# Search over biaxial strain in the (001) plane for a given minimum direct gap of AlGaB4N6 (Pm)

This search determines the biaxial strain in the (001) plane that gives AlGaB4N6 (Pm) a minimum direct gap of 3.127 eV within 0.020 eV. Each run is an r2SCAN calculation in VASP 6.6.1. Results can be obtained for -3, -2, -1 and 0 %, and for no setting in between or beyond.

The initial run is at 0 %. It gives 3.446 eV. The first run used the setting at one end of the range. Its value was too high. Only settings on one side are left, so −1 % is next. It gives 3.310 eV. From a straight line through the two latest points, the target lies at about −2.3 %. At −2 %, the nearest setting, the result is 3.139 eV. This meets the target within the tolerance. The search ends after three runs.